We seek the biaxial strain in the (010) plane at which the volume per atom of AlGa2InP4 (Pm) equals 22.13 Å³ to within 0.01 Å³. The calculations use CHGNet 0.3.0 as implemented in the chgnet package. Runs are limited to 0, +0.5, +1 and +1.5 %, and no intermediate settings are available.

The initial calculation at 0 % yields 21.87 Å³. Physically, stretching a crystal usually gives it more volume. As the value so far is too low, the next run was made with +0.5 %, which yields 21.95 Å³. A straight line through the last two runs reaches the target at about +1.63 %. The nearest available setting is +1.5 %, which gives 22.13 Å³. The target value is thus reached within the tolerance, and the search ends at this point.